## Finding the strain along [110] under uniaxial stress that gives BeS (zinc blende) a wanted volume per atom

For BeS (zinc blende), we look for the strain along [110] under uniaxial stress that brings the volume per atom to 14.18 Å³, within 0.01 Å³. Each setting is calculated with PBEsol, using Quantum ESPRESSO. Possible runs are restricted to the settings -0.5, 0, +0.5 and +1 %.

The first run, at 0 %, gives 14.14 Å³. So far the result is too low. From physics we know that stretching a crystal usually gives it more volume. Following that, the next run is at +0.5 %, which gives 14.18 Å³. With this, the target 14.18 Å³ is met within the tolerance. The search is complete.